Which of 13 crystals of three elements has a shear modulus of 54.49 GPa within 3.00 GPa? To answer this, candidates were calculated one after another using PET-OMat-S as implemented in UPET.

Earlier calculations provide the volume per atom for every candidate. These values are collected in the following table.

| candidate | structure | volume per atom (Å³) |
|---|---|---|
| Ti4Si3Ge | P2/m | 15.1 |
| Fe2Co3Pd3 | P4mm | 12.9 |
| AlCo2Cu2 | Imm2 | 11.8 |
| Al4As3P | P-43m | 22.8 |
| Zr2NCl | P-6m2 | 15.4 |
| Cd6Te5Se | Cm | 35.2 |
| Mg3SbAs | Cmme | 26.6 |
| Li4WO4 | I4/m | 10.7 |
| Si21Ge2Sn | Cm | 21.2 |
| TaFeO4 | P2_1/c | 11.5 |
| NaHgCl2 | P4/mmm | 26.0 |
| TiNbSi2 | Pmmm | 15.4 |
| CuPb2S3 | P-6 | 29.1 |

For crystals of three elements, earlier calculations indicate that the shear modulus is mostly lower where the volume per atom is larger. This relation informed the order in which candidates were examined.

The first calculation, for Zr2NCl, yields a shear modulus of 80.29 GPa.

Since the result is too high, a candidate with a larger volume per atom was selected, namely Al4As3P (22.8 Å³), which gives 41.23 GPa.

Joining the last two points by a straight line suggests a volume per atom of roughly 20.3 Å³. We therefore calculated Si21Ge2Sn (21.2 Å³), the closest of those left, obtaining 55.36 GPa.

This is the crystal sought, identified after three runs.